## Screening crystals that contain copper for a chosen effective electron mass

Calculations with AK13 in VASP 6.6.1, one candidate at a time, are to find which of 9 crystals that contain copper has an effective electron mass of 1.048 mₑ within 0.030 mₑ. The geometries come from an earlier relaxation with r2SCAN. The table below lists the band gap of every candidate, taken from earlier calculations.

```json
[
  {"candidate": "In4Cu4Se7S (Imm2)", "band gap (eV)": 0.518},
  {"candidate": "CdCuAgSiS4 (I-4)", "band gap (eV)": 1.969},
  {"candidate": "Lu4Cu4Se7S (Imm2)", "band gap (eV)": 1.995},
  {"candidate": "Al4Cu4Se7S (Imm2)", "band gap (eV)": 1.889},
  {"candidate": "CdCu2SiSeS3 (Cm)", "band gap (eV)": 1.814},
  {"candidate": "Ba2Cu2O3 (C2/m)", "band gap (eV)": 2.805},
  {"candidate": "CdCu2SiTe3Se (Cm)", "band gap (eV)": 0.977},
  {"candidate": "Al2CuAgO4 (P-6m2)", "band gap (eV)": 1.368},
  {"candidate": "Ba2CuAgO3 (Cm)", "band gap (eV)": 2.491}
]
```

The choice is guided by earlier results for crystals that contain copper, in which the effective electron mass is mostly larger where the band gap is larger.

Starting with Al4Cu4Se7S, the result is 0.282 mₑ. Since the result is too low, Ba2Cu2O3 is taken next, with its larger band gap of 2.805 eV. It gives 1.066 mₑ. The result meets the target of 1.048 mₑ within the tolerance, so this is the crystal sought.